The aim is to find the biaxial strain in the (001) plane at which the volume per atom of TiO2 (Pbca) reaches 10.844 Å³, within 0.030 Å³. Calculations with PBE in VASP are used. The available settings are limited to -4.5, -3, -1.5 and 0 %.

Starting at 0 %, the result is 11.005 Å³. The value so far is too high. Since stretching a crystal usually gives it more volume, the next setting is -3 %, which gives 10.668 Å³. A linear estimate from the last two runs gives about -1.4 %. The closest setting available is -1.5 %, which yields 10.838 Å³. This lies within the tolerance, and the search is complete.

The runs, listed in the order in which they were made:

\begin{tabular}{lr}
\hline
strain (\%) & volume per atom (Å³) \\
\hline
0 & 11.005 \\
-3 & 10.668 \\
-1.5 & 10.838 \\
\hline
\end{tabular}